The target is an effective electron mass of 0.47 mₑ ± 0.08 mₑ. Among 8 crystals of space group R-3, candidates are calculated one by one using LAK (VASP). Geometries were taken from a preceding r2SCAN relaxation.

From earlier calculations, the candidates have the following band gaps:

```json
[
  {"candidate": "TaNbAg2O6", "band gap (eV)": 2.0},
  {"candidate": "LaTaSn2O6", "band gap (eV)": 3.0},
  {"candidate": "Sc3AlO6", "band gap (eV)": 4.8},
  {"candidate": "LaNbSn2O6", "band gap (eV)": 2.5},
  {"candidate": "AlIn3O6", "band gap (eV)": 2.7},
  {"candidate": "Y3AlO6", "band gap (eV)": 5.2},
  {"candidate": "NaAuC2N2", "band gap (eV)": 2.0},
  {"candidate": "CsAuC2N2", "band gap (eV)": 3.7}
]
```

The selection is guided by earlier results for crystals of space group R-3: in these, band gap and effective electron mass mostly increase together. The first calculation, for LaNbSn2O6, yields 0.96 mₑ. The next candidate, TaNbAg2O6, has a smaller band gap of 2.0 eV, chosen because the last result was too high. Its result is 0.50 mₑ. This crystal is therefore identified as the one sought, and no further candidates are examined.